Candidates from a set of 12 crystals of space group R-3m are calculated in turn, with B3LYP in VASP, until one has a band gap within 0.10 eV of 2.34 eV. Prior to the calculations, each structure was relaxed using PBEsol.

The table gives the known mean atomic mass for every candidate.

| candidate | mean atomic mass (u) |
|---|---|
| GaCuO2 | 41.32 |
| GeSnTe2 | 111.63 |
| NaYS2 | 44.00 |
| CdPb3Te4 | 155.55 |
| AlCuO2 | 30.63 |
| ScAlN2 | 24.99 |
| YInN2 | 57.94 |
| RbBiS2 | 89.64 |
| SrCaF4 | 33.95 |
| InCuO2 | 52.59 |
| K3Cu3Sb2 | 68.93 |
| Si3Ge3N8 | 29.59 |

Among crystals of space group R-3m, a higher mean atomic mass has mostly gone with a smaller band gap in earlier results. The choice of candidates follows this.

1. The search starts with YInN2, which gives 3.23 eV.
2. The value lies above the target. Next comes K3Cu3Sb2, which has a higher mean atomic mass, namely 68.93 u, and gives 2.36 eV.

The search is complete. This crystal is the one that was looked for.